Out of 12 films with (100) faces, one with an ionisation energy of 4.9 eV is wanted, within 0.1 eV. The ionisation energy of each candidate is calculated separately, with r2SCAN in GPAW.

Earlier calculations give the band gap of each candidate, as listed below.

| candidate | crystal structure | film | band gap (eV) |
|---|---|---|---|
| Ca3H2I4(100) | I4/mmm | 8.9 Å | 3.8 |
| SnPb2Te2Se(100) | Imm2 | 4.4 Å | 1.1 |
| GaTlTe2(100) | I4/mcm | 12.5 Å | 1.0 |
| Sr4MgZnN4(100) | Cmmm | 10.8 Å | 0.5 |
| ZnCd2SeS2(100) | I-4m2 | 6.1 Å | 1.9 |
| ScTaO4(100) | I-4m2 | 5.9 Å | 2.7 |
| AlGa2As3(100) | Imm2 | 8.0 Å | 1.4 |
| AlIn2Sb3(100) | I-4m2 | 4.5 Å | 1.4 |
| Al2O3(100) | C2/m | 22.9 Å | 5.3 |
| Na3BiO4(100) | I-42m | 10.5 Å | 1.3 |
| Si2Sn(100) | I-4m2 | 4.1 Å, H-capped | 1.6 |
| Al2BAsP2(100) | Imm2 | 3.7 Å | 2.2 |

The selection is guided by a trend seen in earlier results for films with (100) faces: a larger band gap mostly comes with a higher ionisation energy.

1. A first calculation for Al2O3(100) gives an ionisation energy of 7.1 eV.
2. The result is above the target. We therefore move to a crystal with a smaller band gap, namely ScTaO4(100) (2.7 eV), which gives 6.6 eV.
3. This is too high, so the next candidate has a smaller band gap: Sr4MgZnN4(100), whose band gap is 0.5 eV. It gives 3.2 eV.
4. A straight line through the last two results puts the target at a band gap of about 1.6 eV. Of the candidates left, Si2Sn(100) comes nearest, at 1.6 eV, and it gives 4.9 eV.

The result lies within the tolerance, which makes this the crystal the search set out to find.